# Finding the biaxial strain in the (0001) plane at which HfAl2 (P6_3/mmc) has a desired mean nearest-neighbour distance

Calculations with PBEsol in VASP 6.6.1 were used to locate the biaxial strain in the (0001) plane at which the mean nearest-neighbour distance of HfAl2 (P6_3/mmc) came to 2.701 Å, within 0.003 Å. Only the settings -1.6, -0.8, 0, +0.8 and +1.6 % were available for the calculations.

The starting point was 0 %, with a result of 2.732 Å. The next step followed from the fact that stretching a crystal usually moves its atoms apart. Given that the value so far was too high, -1.6 % was evaluated and produced 2.701 Å. The result was accordingly accepted as matching the target of 2.701 Å, and the search was stopped.